The question here is which biaxial strain in the (0001) plane gives InBi3Te3 (R3m) a density of 8.149 g/cm³, within 0.008 g/cm³. It is answered by a series of PBE+D3(BJ) calculations in VASP. Calculations are available only at the settings 0, +1, +2 and +3 %.

The initial run is made at 0 % and gives 8.302 g/cm³. It is established that stretching a crystal usually lowers its density. Since the value so far is too high, the search moved to +2 %, where the calculation gave 8.180 g/cm³. A further step in the same direction is needed, as the target was not yet reached. At +3 %, the result is 8.144 g/cm³. Since this value is within the tolerance of the target value, no further runs are needed. Between the runs, an interpolated estimate gives about +2.86 % as the setting for exactly 8.149 g/cm³.